Here we search for the pressure that brings the change in volume per atom of K2TiMoO6 (P4/mmm) to -2.8 %, to within 0.3 %. Each trial is a calculation with PBE in SIESTA. Only 5, 10, 15 and 20 GPa are available as settings for the runs, and any answer must be chosen from among them.

At 15 GPa, the starting point of the search, the result is -7.5 %. That lies below the target, and one run alone cannot tell us the direction. A second run at 20 GPa gives -9.3 %.

The last two runs define a straight line that crosses the target at around 1.9 GPa. At 5 GPa, the closest setting to that, the result is -2.9 %. The result lies within the tolerance, which means the search is finished. Reaching -2.8 % took three runs.